This section shows how the biaxial strain in the (110) plane needed for a strain normal to the plane of 2.3 % in GaInN2 (P-4m2) can be found by calculation. We accept a deviation of 0.2 % and use PBE in VASP 6.6.1. In the present case, a calculation can be run at -2, -1, +1 and +2 % only.

We begin at -1 % and obtain 1.1 %.
The value so far is too low. We know that a crystal that is stretched in a plane usually gets thinner across it, so the next setting to try is -2 %. It gives 2.3 %.
This is within the tolerance of the target, so the search ends here after two runs.